The aim is to find, among 10 crystals of two elements, a crystal whose longitudinal speed of sound is 6.51 km/s within 0.10 km/s. Each candidate is calculated in turn with GFN1-xTB in tblite 0.8.0. From earlier calculations, the mean nearest-neighbour distance of every candidate is already known.

\begin{tabular}{lrr}
\hline
candidate & structure & mean nearest-neighbour distance (Å) \\
\hline
TaNb6 & I4/mmm & 2.89 \\
Nb5S4 & I4/m & 2.59 \\
Nb7Au & Im-3m & 2.85 \\
AgBr & rock salt & 2.93 \\
Si9Ge5 & Cm & 2.44 \\
Ge3Sn & Fmm2 & 2.50 \\
SiGe2 & P3m1 & 2.47 \\
Si3Sn & R3m & 2.44 \\
GeSn & zinc blende & 2.64 \\
SiC4 & R-3m & 1.62 \\
\hline
\end{tabular}

The choice rests on earlier results for crystals of two elements, in which a larger mean nearest-neighbour distance mostly comes with a lower longitudinal speed of sound.

1. First up is SiGe2, with a result of 5.48 km/s.
2. Too low, so the search moves to a smaller mean nearest-neighbour distance. Si9Ge5, at 2.44 Å, gives 6.49 km/s.

Its result matches the target of 6.51 km/s within the tolerance, and the search stops after two runs.